For HfN (rock salt), the question is at which share of Hf replaced by V the volume per atom reaches 10.2 Å³, within 0.2 Å³. Calculations with PBEsol in the unnamed code answer it one run at a time. The calculations can only be carried out at a fixed set of settings, namely 0, 25, 50, 75 and 100 %.

The first run, at 0 %, gives 11.4 Å³. The first run already used a setting at one end of the available range, and its result came out too high. That leaves only settings on one side to try, so the next run uses 50 %. It gives 10.1 Å³.

With this, the target of 10.2 Å³ is met within the tolerance, and no further runs are needed. The runs also allow an interpolated estimate: exactly 10.2 Å³ at about 46.2 %.